Using PET-OMAD-S in UPET 0.3.1, we calculate the basal-plane lattice thermal conductivity at 300 K of 11 crystals that contain selenium one by one until one comes within 0.2 W/(m K) of 2.9 W/(m K).

The table below lists the transverse speed of sound for each candidate, as found in earlier calculations.

```json
[
  {"candidate": "SiSe2", "structure": "I-42d", "transverse speed of sound (km/s)": 1.9},
  {"candidate": "BPSe4", "structure": "I-4", "transverse speed of sound (km/s)": 2.0},
  {"candidate": "Sr2CaSe3", "structure": "P-3m1", "transverse speed of sound (km/s)": 2.5},
  {"candidate": "GaCd2AgSe4", "structure": "I-42m", "transverse speed of sound (km/s)": 1.7},
  {"candidate": "Mg2AlAgSe4", "structure": "I-42m", "transverse speed of sound (km/s)": 2.0},
  {"candidate": "Cd5Se4S", "structure": "R3m", "transverse speed of sound (km/s)": 1.6},
  {"candidate": "MgAg2SnSe4", "structure": "I-42m", "transverse speed of sound (km/s)": 1.6},
  {"candidate": "Be4Te3Se", "structure": "P-4m2", "transverse speed of sound (km/s)": 2.9},
  {"candidate": "YTlSe2", "structure": "R-3m", "transverse speed of sound (km/s)": 1.9},
  {"candidate": "Cd2HgSe3", "structure": "P3m1", "transverse speed of sound (km/s)": 1.5},
  {"candidate": "Ca2MgSe3", "structure": "P-3m1", "transverse speed of sound (km/s)": 2.9}
]
```

To choose among the candidates, we lean on earlier results for crystals that contain selenium. In those, a higher transverse speed of sound mostly came with a higher basal-plane lattice thermal conductivity at 300 K.

The first candidate, MgAg2SnSe4, gives 0.7 W/(m K). Since that falls short, we go for a higher transverse speed of sound. GaCd2AgSe4, with a transverse speed of sound of 1.7 km/s, gives 2.7 W/(m K). This crystal meets the target of 2.9 W/(m K) within the tolerance, and the search ends.